Using PET-OMat-S in UPET, I searched for the strain along [001] under uniaxial stress that gives SnPbTe2 (P4/mmm) a density of 6.940 g/cm³, within 0.007 g/cm³. Only the settings 0, +0.8, +1.6 and +2.4 % can be calculated here.

My first run is at +2.4 % and yields 6.896 g/cm³. So far the result is too low, and stretching a crystal usually lowers its density. I therefore tried +1.6 % next and got 6.942 g/cm³. That is close enough to the target of 6.940 g/cm³, and the search ends here. Exactly 6.940 g/cm³ would correspond to about +1.635 %, interpolated between the runs.